### Finding the strain along [100] under uniaxial stress that gives Sn2TeSe (Pmn2_1) a chosen minimum direct gap

In this part I wanted to find out at which strain along [100] under uniaxial stress the minimum direct gap of Sn2TeSe (Pmn2_1) reaches 1.082 eV, within 0.006 eV. To answer this I ran calculations with HSE06 in PySCF. Before these calculations, I had relaxed the crystal structures with r2SCAN+rVV10. My calculations are limited to the settings 0, +0.8, +1.6 and +2.4 %.

I began with a run at 0 %, which gave 1.181 eV. The starting setting was already at the limit of the range, and the value was too high, so only one direction was left to search. The run with +0.8 % gave 1.138 eV. Using the last two runs for a linear estimate, I expected the target at roughly +1.84 %. At +1.6 %, the closest setting I had, the result was 1.100 eV. The last step went the right way but not far enough, so I went further on to +2.4 %. This gave 1.070 eV. I found no setting that works. The neighbouring settings +1.6 % and +2.4 % give results on either side of 1.082 eV, yet both are outside the tolerance. Of the two, +2.4 % comes closest with 1.070 eV, and a linear estimate puts the target at about +2.08 %.